This search concerns CaZrO3 (cubic perovskite): which pressure gives a maximum zone-centre phonon frequency without LO shift of 622.99 cm⁻¹, within 2.00 cm⁻¹? Each run is an r2SCAN calculation in VASP. We can only run the calculations at 0, 1.5, 3 and 4.5 GPa.

Run one is at 4.5 GPa. It gives 648.12 cm⁻¹. The value from the first run, made at the extreme setting, is too high. With only one direction left, we take 3 GPa next. The result is 636.47 cm⁻¹. A straight line through the last two runs reaches the target at about 1.3 GPa. The nearest available setting is 1.5 GPa, which gives 623.73 cm⁻¹. This is within the tolerance, so the search ends here.